At which isotropic strain does the shortest interatomic distance of Pd (fcc) come to 2.833 Å, within 0.003 Å? We answer this with r2SCAN calculations in the unnamed code. Runs are possible only at 0, +1.5, +2 and +2.5 %.

The first result, at 0 %, is 2.765 Å. The value so far is too low. Since stretching the lattice lengthens the bonds, the next run used +2 %, which gave 2.821 Å. A straight line through the last two runs reaches the target at about +2.43 %. The nearest available setting, +2.5 %, gives 2.834 Å. This is close enough to the target, and the search ends after three runs.